## Screening crystals that contain gallium for a target band gap

Which of 9 crystals that contain gallium has a band gap of 0.391 eV, within 0.040 eV? We calculate the band gap with LDA in SIESTA, one candidate at a time. The structures were not relaxed with the method used for these calculations. They come from an earlier relaxation with PBE+D3(BJ). The mean atomic mass of each candidate is already known and is listed below.

```
candidate       structure  mean atomic mass (u)
Ga6In6TeSe9S2        P31m                  83.7
Ga8Se5S3               Pm                  65.6
GaTe             P6_3/mmc                  98.7
Ga2In2Se3S             Cm                  79.8
Ga2SeS                R3m                  62.6
GaAgSeS                Pm                  72.2
GaSb3Te2Se4           R3m                 100.6
GaS                   R3m                  50.9
Ga5In3Te2Se2S4       P3m1                  77.2
```

Among crystals that contain gallium, a higher mean atomic mass has mostly gone with a smaller band gap in earlier results. This guides which candidate to try next.

The first candidate is GaTe, and its band gap comes out as 0.000 eV. The result is too low. Going to a lower mean atomic mass leads us to Ga6In6TeSe9S2 (mean atomic mass 83.7 u), with a result of 0.397 eV. With this result inside the tolerance, the search stops here, after two runs.